We searched for the biaxial strain in the (0001) plane that brought the maximum atomic spin moment of V2WMoS8 (P-6m2) to 0.69 μB, to within 0.01 μB, using PBE+D3(BJ) calculations in GPAW. Only a fixed set of settings was available for the simulations: -3, -2, -1 and 0 %.

The search began at −3 %, which gave 0.49 μB. An extreme setting opened the search and produced a value below the target. The next step therefore went the only way left, to −2 %, where the result was 0.58 μB. A straight line through the last two runs reached the target at about −0.8 %. The nearest available setting was −1 %, which gave 0.65 μB. According to a linear estimate from the last two points, the target lay at about −0.4 %. The run at 0 %, the nearest setting, gave 0.68 μB. This matched 0.69 μB closely enough, and the search was complete.

For reference, the runs appear below in the sequence in which they were performed.

```
strain (%)  max. spin moment of an atom (μB)
−3                                      0.49
−2                                      0.58
−1                                      0.65
0                                       0.68
```